### How the band gap of SiO2 (I4_1/amd) depends on strain along [100] under uniaxial stress

At what strain along [100] under uniaxial stress does the band gap of SiO2 (I4_1/amd) come to 6.17 eV, to within 0.01 eV? I looked for it with PBEsol, run in Quantum ESPRESSO. The runs are limited to -2.4, -1.6, -0.8 and 0 %.

At 0 %, the first result is 6.09 eV.

Since the first run already used a setting at the end of the range, there was nowhere to go but back. Its value had been too low. I moved to -0.8 %. That run gives 6.15 eV.

The change went the right way but fell short. Going on to -2.4 % gives 6.25 eV.

Since the target falls between -2.4 % and -0.8 %, I tried -1.6 %. That gives 6.20 eV.

The search ends without a match. The results for -1.6 % and -0.8 % bracket 6.17 eV, and there is no setting between these two. Still, neither is close enough. I would report -0.8 %, which gives 6.15 eV and is the closer of the two. A linear estimate puts the crossing at about -1.12 %.